# Finding the strain along [1-100] under uniaxial stress that gives KYS2 (R-3m) a chosen mean nearest-neighbour distance

Using MACE-MPA-0 in MACE, we search for the strain along [1-100] under uniaxial stress at which the mean nearest-neighbour distance of KYS2 (R-3m) comes to 2.8705 Å, allowing a deviation of 0.0009 Å. The calculations cover only the settings -1.5, 0, +1.5 and +3 %.

We begin at 0 % and obtain 2.8857 Å. The value so far is too high. Since stretching a crystal usually moves its atoms apart, the next run moves to -1.5 %, which gives 2.8703 Å. Here the result reaches the target of 2.8705 Å within the tolerance, and the search ends. The runs, interpolated, give 2.8705 Å exactly at about -1.48 %.